The band gap of crystals of space group Cm: a search for a set value

Here we have 9 crystals of space group Cm. We want one whose band gap is 3.6 eV, give or take 0.1 eV. The runs use rSCAN in GPAW, one candidate at a time. The atomic positions and cells had been relaxed with PBEsol before these runs.

Each candidate's mean atomic mass is known in advance. It is listed below.

```
candidate,mean atomic mass (u)
In3SbAsP,95
Al2Ga3BN6,30
AlGaIn2O6,42
Al4GaInN6,31
In6SbAs5,99
Ge4TeSeS2,70
Al4SbAs2P,51
KPH2SO3,19
GaInSb2,107
```

Earlier results hold a useful hint for crystals of space group Cm. Those with a higher mean atomic mass tend to have a smaller band gap. So the mean atomic mass guides the search.

We start with KPH2SO3. The result is 5.3 eV.

The value is above the target. Next comes Al4SbAs2P, whose mean atomic mass is higher at 51 u. The result is 1.2 eV.

Linear estimate puts the mean atomic mass at about 32 u, so Al4GaInN6 (31 u) is next. It gives 2.9 eV.

The straight line through the last two results reaches the target at a mean atomic mass of about 23 u, and Al2Ga3BN6 (30 u) is closest among those left. It gives 3.6 eV.

That is close enough. Al2Ga3BN6 gives 3.6 eV, which matches the target of 3.6 eV.